Locating the biaxial strain in the (0001) plane that yields a desired minimum direct gap for GePbB2O6 (R-3)

At which biaxial strain in the (0001) plane does the minimum direct gap of GePbB2O6 (R-3) reach 5.83 eV, within 0.01 eV? We answer this with HSE06@PBE calculations in GPAW 26.7.0. The crystal structures were relaxed beforehand with PBE. No setting other than -1.5, -1, -0.5 and 0 % can be sampled.

At 0 %, the initial calculation yields 5.65 eV. The first run used a setting at one end of the available range and gave a value below the target, so only settings on one side remain. The next run, at −1 %, gives 5.78 eV. Drawing a straight line through the last two results points to about −1.38 %. The run at −1.5 %, closest to this, gives 5.83 eV. The result is close enough to the target of 5.83 eV, so no further runs are needed.